### CdF2 (fluorite): adjusting pressure to reach a chosen density

This section searches for the pressure that brings the density of CdF2 (fluorite) to 7.0 g/cm³, within 0.1 g/cm³. All runs use PET-OMAD-S in UPET 0.3.1. Our runs are limited to the settings 0, 4, 8 and 12 GPa.

The search starts at 4 GPa, where the result is 6.6 g/cm³.

The current value is too low, and pressure raises the density. The next setting is therefore 12 GPa. It returns 7.0 g/cm³. The result falls within the tolerance, so no further run is needed.